**The mean nearest-neighbour distance of ReO3 (ReO3 type) as we varied the pressure**

What we set out to find was the pressure that brought the mean nearest-neighbour distance of ReO3 (ReO3 type) to 1.873 Å within 0.002 Å, using PBEsol calculations in VASP. Only the settings 0, 5, 10 and 15 GPa are admissible for the calculations.

The first run, at 0 GPa, gave 1.884 Å.

At this point the value was too high. We knew that pressure usually brings the atoms closer together, so we moved to 5 GPa, which gave 1.872 Å.

So we had hit the target within the tolerance and stopped.

By interpolation between the runs, the setting for exactly 1.873 Å was about 4.58 GPa.